This section looks for the biaxial strain in the (100) plane that brings the refractive index at 193 nm of SrSnO3 (Imma) to 2.419 within 0.010. Each run is a PBEsol calculation in VASP. Runs can only be done at the following settings: -2, -1, 0, +1 and +2 %.

Our starting point is +2 %, with a result of 2.363.

The first run used the setting at one end of the range, and its result was too low. That leaves only the settings on one side, so the next run uses +1 %, which gives 2.389.

A straight line through the last two runs reaches the target at about -0.2 %. The nearest setting available is 0 %, which gives 2.460.

The target of 2.419 lies between the results for the neighbouring settings 0 % and +1 %, but neither result is within the tolerance. The closer of the two is +1 %, with 2.389. A straight line between the two results reaches 2.419 at about +0.6 %.